The task was to find which of 10 crystals of two elements has a Fermi velocity of 8.6 ×10⁵ m/s, within 0.2 ×10⁵ m/s. The Fermi velocity was calculated for one candidate at a time with LDA in SIESTA.

Previously calculated volumes per atom of the candidates are listed below.

| candidate | structure | volume per atom (Å³) |
|---|---|---|
| ZrAl | Cmcm | 18.83 |
| NaAu | Fd-3m | 18.54 |
| NbZn3 | Cu3Au type | 13.90 |
| VC | rock salt | 8.63 |
| PdTe2 | CdI2 type | 23.83 |
| LiPb | CsCl type | 20.96 |
| InSe | rock salt | 24.49 |
| HfH2 | I4/mmm | 8.29 |
| Mg2Cu | antifluorite | 19.25 |
| PtW2 | fluorite | 17.87 |

The candidates were ordered using a trend found in earlier results for crystals of two elements: those with a larger volume per atom mostly had a higher Fermi velocity.

The initial candidate, HfH2, yielded a Fermi velocity of 5.3 ×10⁵ m/s. Too low. The next candidate, NbZn3, had a larger volume per atom (13.90 Å³) and gave 5.8 ×10⁵ m/s. To bring the value up, a larger volume per atom was needed. ZrAl, at 18.83 Å³, was calculated and returned 3.7 ×10⁵ m/s. For ZrAl, the value went the wrong way despite the volume per atom. Other factors evidently played a part, and the search went on. With the result too low, the search moved to a larger volume per atom: InSe (24.49 Å³), which gave 8.7 ×10⁵ m/s. The result met the target of 8.6 ×10⁵ m/s within the tolerance, so this was the crystal being sought.